Finding the share of Cl replaced by I at which LiCl (rock salt) reaches a target density

The question: at which share of Cl replaced by I does the density of LiCl (rock salt) reach 3.354 g/cm³, within 0.100 g/cm³? We answer it with PBEsol calculations in ABINIT 10.8.3. Only 0, 25, 50, 75 and 100 % can be used as settings.

We start at 25 %. The result is 2.836 g/cm³. The value is too low. We do not yet know the direction, so we try 0 %. This gives 2.159 g/cm³. Draw a straight line through the last two points. It hits the target near 44 %. The next run is at 50 % and gives 3.386 g/cm³. At 50 % we get 3.386 g/cm³. This is within the tolerance, so the search ends here after three runs.